Goal: a minimum direct gap of 0.72 eV for Zr4Se7S (single layer), within 0.03 eV, by adjusting the biaxial strain in its plane. Calculations: PBE, the unnamed code. The only settings available for runs are -1.5, 0, +1.5 and +3 %.

I began with 0 % and got 0.56 eV. That is too low, and one run does not show which way to go, so I tried +1.5 %. It gives 0.73 eV. The target of 0.72 eV is met within the tolerance, and the search stops.